Locating the pressure at which CoIrRu (P3m1) attains a prescribed lattice parameter a

We ask what pressure brings the lattice parameter a of CoIrRu (P3m1) to 2.6347 Å, allowing a deviation of 0.0010 Å. The answer is sought through calculations with PBEsol in the unnamed code. The search is confined to the settings 0, 3, 6 and 12 GPa, since these are the only ones at which a run can be made.

The search opens with a run at 12 GPa, which gives 2.6120 Å. It is known that pressure usually shortens the lattice parameters. With the current value too low, this fixes the side on which the search must continue, and the run with 3 GPa returned 2.6340 Å. With this value inside the tolerance, the search comes to an end.